### Finding a target refractive index in crystals of three elements

This search covers 13 crystals of three elements. The target is a refractive index of 2.45, within 0.06, and each candidate gets its own PBEsol run in Quantum ESPRESSO 7.5. The relaxed structures come from PBE.

Here is the minimum direct gap of each candidate, taken from earlier calculations.

```
candidate         structure  minimum direct gap (eV)
HfSnO4                P-4m2                     1.81
SrZrO3     cubic perovskite                     3.56
PbTiO3                 Amm2                     2.58
NaHO                   Cmcm                     2.76
H4NF                 P6_3mc                     6.33
Y2InN3                P-3m1                     1.94
BaBrCl               P4/nmm                     4.28
SrTiO3                 Amm2                     2.49
PbZrO3     cubic perovskite                     2.36
ZnBeO2                 P3m1                     2.08
Cs3BrCl2              P-3m1                     4.53
Mg4ZrN4               P-43m                     2.74
TiSiC2                 P3m1                     1.31
```

For crystals of three elements, those with a larger minimum direct gap mostly have a lower refractive index. We use this to choose the next candidate.

1. The first candidate is PbTiO3. Its refractive index comes out as 2.66.
2. The value is above the target. We move to a larger minimum direct gap and try NaHO (2.76 eV), which gives 1.54.
3. That falls short. A smaller minimum direct gap should help, so we take Mg4ZrN4 with 2.74 eV. It yields 2.44.

This crystal is the one we were looking for.